For ZnPbSe2 (P3m1), the pressure is sought at which its volume per atom comes to 29.151 Å³, within 0.100 Å³, by means of PBE calculations performed with VASP 6.6.1. Calculations are available only at 0, 1, 2 and 4 GPa, so the answer can be given only in terms of these settings.

The first setting tried is 0 GPa, which gives 30.867 Å³. The value obtained so far is too high, and since pressure lowers the volume per atom, the next run was placed at 1 GPa, which gave 29.952 Å³. A linear estimate from the two latest runs gives about 1.9 GPa for the target, and the nearest available setting, 2 GPa, produces 29.192 Å³. The result is thus within the tolerance, which concludes the search after three runs.

For reference, the table that follows lists every run discussed so far, arranged in the sequence in which it was performed.

```
pressure (GPa),volume per atom (Å³)
0,30.867
1,29.952
2,29.192
```